Runs with PBE+D3(BJ) in the unnamed plane-wave code are used to find a crystal with an elastic constant C12 of 57.0 GPa, within 1.0 GPa. There are 10 crystals of four elements to choose from, and they are calculated one at a time.

The table shows the volume per atom for each candidate. These values were obtained in earlier calculations.

\begin{tabular}{lrr}
\hline
candidate & structure & volume per atom (Å³) \\
\hline
ScInSiS & P3m1 & 23.922 \\
W2Mo2TeSe7 & P3m1 & 20.302 \\
BiSbSeS2 & R3m & 25.394 \\
ReWSeS3 & P3m1 & 17.984 \\
In8TeSe6S & R3m & 29.744 \\
NbWTe2S2 & P-6m2 & 21.017 \\
Ga3InSe2S2 & P3m1 & 24.213 \\
ScInCS & P3m1 & 20.451 \\
ScInGeS & P3m1 & 24.436 \\
Zr4Te3Se3S2 & P3m1 & 25.275 \\
\hline
\end{tabular}

Within crystals of four elements, the elastic constant C12 is mostly lower where the volume per atom is larger. This rule from earlier results directs the search.

A first calculation for Ga3InSe2S2 yields an elastic constant C12 of 24.8 GPa. Too low a value calls for a smaller volume per atom. The next candidate is ReWSeS3, at 17.984 Å³. The result is 57.2 GPa. This value is close enough to the target. No further crystal is checked.